The task is to find a thickness of a film with (10-10) faces for ScCuSi (P-62m). At that thickness of a film with (10-10) faces, the work function should be 3.311 eV, within 0.009 eV. Calculations with r2SCAN in the unnamed plane-wave code answer this. Before these calculations, the structures were relaxed. The method for that step was PBEsol. The settings at which a calculation may be performed are restricted to 5.5, 11, 16.4 and 21.9 Å.

At 16.4 Å, the first run yields 3.122 eV. This is too low. One run does not show which way to go. So the second run is at 21.9 Å. It gives 3.118 eV.

The result got worse. The search turns around to 11 Å. The value there is 3.137 eV. The direction was right. The step was too short. So 5.5 Å is next, and it gives 3.308 eV. The target is met within the tolerance. That ends the search after four runs.